The question is which shear strain between [110] and [001] gives ZnS (zinc blende) a minimum direct gap of 1.99 eV, within 0.01 eV. It was answered by calculations with PBEsol in VASP 6.6.1. Bear in mind that we can only look at 0, +1.5, +3 and +4.5 %, since those are the settings for which runs can be done here.

At 0 %, the starting point, the result is 2.09 eV. The first run sat at one end of the available settings and its value came out too high. That leaves only the settings on one side, so the next run uses +1.5 %, which gives 2.04 eV. A straight-line estimate through the last two runs lands at about +3.0 %. Since +3 % is the nearest available setting, that was run next, giving 1.99 eV. This is within the tolerance of the target, so the search stops here after three runs.